A crystal with the wanted formation energy among crystals of space group Fm-3m

The question is which of 10 crystals of space group Fm-3m has a formation energy of -0.423 eV/atom, within 0.100 eV/atom. I calculate the formation energy with optB88-vdW in VASP 6.6.1, one candidate at a time. The table below lists the volume per atom of each candidate from earlier calculations.

```
candidate  volume per atom (Å³)
YMg3                       24.1
CaMg3                      25.6
Ba2LaSbO6                  16.5
Y6Al2C                     25.0
Ba2LuSbO6                  14.9
Ba2YSbO6                   15.2
LaMg3                      26.1
SrMg3                      28.0
Y6Al2O                     24.0
Y6Al2N                     24.3
```

Earlier results for crystals of space group Fm-3m show that those with a larger volume per atom mostly have a higher formation energy, and I use that to guide the choice.

The first candidate is SrMg3, with a formation energy of -0.045 eV/atom. The value is too high. Next is LaMg3, with a smaller volume per atom of 26.1 Å³, and it gives -0.130 eV/atom. Since the result lies above the target, I pick Y6Al2C, whose volume per atom is smaller at 25.0 Å³. It gives -0.398 eV/atom. That does it: Y6Al2C gives -0.398 eV/atom, within range of -0.423 eV/atom.